The question here is at which biaxial strain in the (001) plane the minimum direct gap of ZrSnPb2O6 (I4mm) reaches 2.601 eV, within 0.010 eV. We answer it with PBE calculations in VASP. Keep in mind that runs are possible only at -0.5, 0, +0.5 and +1 %, and at no other setting.

A first run at 0 % gives 2.681 eV. That is too high, and from one run we can't tell which way to go. So we try −0.5 % as well, which gives 2.739 eV. A straight line through the two most recent points crosses the target at about +0.69 %. Running at the nearest setting, +0.5 %, gives 2.627 eV. We moved in the right direction but fell short. The next run is further on, at +1 %, and gives 2.577 eV. The target lies between the results for +0.5 % and +1 %, which are neighbouring settings, but neither result is within the tolerance. The closest is +1 %, with 2.577 eV. A straight line between the two results reaches 2.601 eV at about +0.76 %.

For reference, the table collects all of those runs in sequence.

| strain (%) | minimum direct gap (eV) |
|---|---|
| 0 | 2.681 |
| −0.5 | 2.739 |
| 0.5 | 2.627 |
| 1 | 2.577 |